Calculations with r2SCAN in the unnamed code show at which biaxial strain in the (10-10) plane the volume per atom of LaGa3Pd2 (P6/mmm) comes to 18.47 Å³, within 0.05 Å³. Only the settings -1.2, 0, +1.2 and +2.4 % are available for runs.

At +1.2 %, the first run yields 18.59 Å³. The value so far is too high. It is known that stretching a crystal usually gives it more volume. The next run therefore used -1.2 % and gave 18.08 Å³. The runs at -1.2 % and +1.2 % bracket the target. So we try 0 %, which lies between them. The result is 18.33 Å³. The search ends without a match. The settings 0 % and +1.2 % are neighbours, and the target of 18.47 Å³ lies between their results. Neither result is within the tolerance. The closest is +1.2 %, with 18.59 Å³. A straight line between the two results reaches the target at about +0.6 %.